HSE06@PBE calculations in GPAW are used to find the pressure at which the band gap of ZnSnO2 (Imma) equals 1.94 eV to within 0.02 eV. The structures were not relaxed with the method used for these calculations. They come from an earlier relaxation with r2SCAN. Runs are available at 0, 2, 4 and 6 GPa and at no other settings.

Starting at 0 GPa, we get a result of 2.11 eV.
With the first run at a limit of the range and its value too high, the remaining choices all lie on one side. The run at 4 GPa yields 1.84 eV.
From the last two results, a linear estimate places the target at roughly 2.5 GPa. The run at 2 GPa, the nearest available setting, yields 1.93 eV.
The result is close enough to the target of 1.94 eV, and no further runs are needed.